Calculations with r2SCAN+D3(BJ) in GPAW are used to find the biaxial strain in the (0001) plane at which TaSe2 (R-3m) has a mean nearest-neighbour distance of 2.582 Å, to within 0.001 Å. No settings other than -1.6, -0.8, 0, +0.8 and +1.6 % were considered in the runs.

The first calculation, at 0 %, results in 2.591 Å.

So far the value is too high. -1.6 % is tried next, since stretching a crystal usually moves its atoms apart. It gives 2.582 Å. This result lies within the tolerance, so no further runs are made.